# Finding the pressure that gives MgHgTe2 (I-42d) a desired mean nearest-neighbour distance

At which pressure does the mean nearest-neighbour distance of MgHgTe2 (I-42d) come to 2.79 Å, within 0.01 Å? We settle this by calculations with HSE06 in the unnamed plane-wave code. Calculations are available only at the following settings: 0, 1, 2 and 3 GPa.

Starting at 3 GPa, the result is 2.74 Å. With the result too low, we can rely on a simple physical fact: pressure usually brings the atoms closer together. The setting that this suggests next is 2 GPa, and it gives 2.76 Å. Since the last step helped but fell short, we take a further step to 1 GPa, which gives 2.78 Å. This is within the tolerance, so the search ends here after three runs.